**Searching among crystals that contain indium for a wanted formation energy**

I tried to identify which of 12 crystals that contain indium has a formation energy matching −1.474 eV/atom within 0.070 eV/atom. For this I ran r2SCAN calculations in VASP, one candidate at a time.

From earlier calculations, I already knew the mean nearest-neighbour distance of each candidate. These values are listed here:

```
candidate      structure  mean nearest-neighbour distance (Å)
InCu                R-3m                                2.767
InCuAg2             P3m1                                2.745
GaInSbP           Pmc2_1                                2.490
In2Cd3SnO8            Cm                                2.111
In4Ni3Sn            P4mm                                2.763
In2Cu3Ge            Amm2                                2.627
Na3In2CoO6          C2/m                                2.104
Sc2InN3            P-3m1                                2.266
ZnGaInTe4            I-4                                2.675
In4SbAsP2            R3m                                2.610
GaInSb2            P-4m2                                2.719
Al3Ga2In5As10         Pm                                2.506
```

Among crystals that contain indium, a larger mean nearest-neighbour distance mostly goes with a higher formation energy, according to earlier results. This helped me decide which candidate to try.

1. I started with ZnGaInTe4, which gave −0.483 eV/atom.
2. Because the result was too high, I looked for a smaller mean nearest-neighbour distance and chose Sc2InN3 at 2.266 Å. I got −1.437 eV/atom.

That meets the target of −1.474 eV/atom within the tolerance, so this is the crystal I wanted, found after two runs.